**Locating a target value of bulk modulus among crystals of two elements**

Which of 8 crystals of two elements has a bulk modulus of 140.52 GPa within 5.00 GPa? To answer this, candidates were calculated one after another using PBE+D3(BJ) as implemented in SIESTA 5.4.2.

The volume per atom of each candidate, as known from earlier calculations, is listed in the table below.

```
candidate           volume per atom (Å³)
LiBr (zinc blende)                24.507
ZnTe (zinc blende)                29.047
LiBr (wurtzite)                   24.528
MgO (rock salt)                    9.471
GaP (zinc blende)                 20.540
CdO (rock salt)                   13.316
InSb (zinc blende)                35.526
LiBr (NiAs type)                  19.760
```

Earlier results for crystals of two elements show that those with a larger volume per atom mostly have a lower bulk modulus, and this trend was used to guide the choice of candidates. The first candidate is InSb, for which the bulk modulus comes out at 43.95 GPa. Since the result is too low, a candidate with a smaller volume per atom was selected, namely GaP (20.540 Å³), which gives 86.19 GPa. This is too low, so a crystal with a smaller volume per atom was chosen next: CdO, with a volume per atom of 13.316 Å³. It gives 140.48 GPa. Its value matches the target of 140.52 GPa within the tolerance, so this is the crystal being looked for.